Problem: determine the pressure that gives Zr2AuBiO6 (P4/mmm) a lattice parameter a of 4.000 Å ± 0.003 Å. Method: PBEsol, as run in VASP 6.6.1. Only the settings 0, 1.5, 3 and 6 GPa can be computed.

The first run, at 0 GPa, gives 4.029 Å. So far the value is too high. It is known that pressure usually shortens the lattice parameters. The search therefore moves to 3 GPa, with the result 4.001 Å. This is within the tolerance, so the search ends.